To pin down the biaxial strain in the (100) plane at which PtIrW2 (Pmm2) had a Fermi velocity of 5.207 ×10⁵ m/s, within 0.020 ×10⁵ m/s, a series of LDA runs was made in FLEUR MaX-R8.1. Before these calculations, the crystal structures had been relaxed with r2SCAN. Only a fixed set of settings was available for the simulations: -2.25, -1.5, -0.75 and 0 %.

At 0 %, the starting point, the result was 5.300 ×10⁵ m/s. The first run had used the setting at one end of the range, and its value came out too high. That left only settings on one side, so the next run used -1.5 %, which gave 5.085 ×10⁵ m/s. The last two runs, joined by a straight line, pointed to roughly -0.65 %. At -0.75 %, the closest setting on offer, the result was 5.217 ×10⁵ m/s. This result fell within the tolerance, so no further runs were needed. In all, the search took three runs.

The table that follows records all the runs in the order they took place.

| strain (%) | mean Fermi velocity (×10⁵ m/s) |
|---|---|
| 0 | 5.300 |
| -1.5 | 5.085 |
| -0.75 | 5.217 |